## Log: density of WSeS (C2/m) as a function of share of W replaced by Nb

Goal: a density of 5.7 g/cm³ for WSeS (C2/m), within 0.1 g/cm³, by tuning the share of W replaced by Nb. Calculations: PBE+D3(BJ) in the unnamed plane-wave code. I can only run the calculations at 0, 37.5, 62.5, 75 and 100 %.

I started at 37.5 % and got 7.5 g/cm³. That is too high, and one run does not tell me which way to go, so I made a second run at 75 %. It gives 6.4 g/cm³. Drawing a straight line through the last two points puts the target near 99 %. At 100 %, the nearest available, the result is 5.7 g/cm³. That matches 5.7 g/cm³ within tolerance. Done.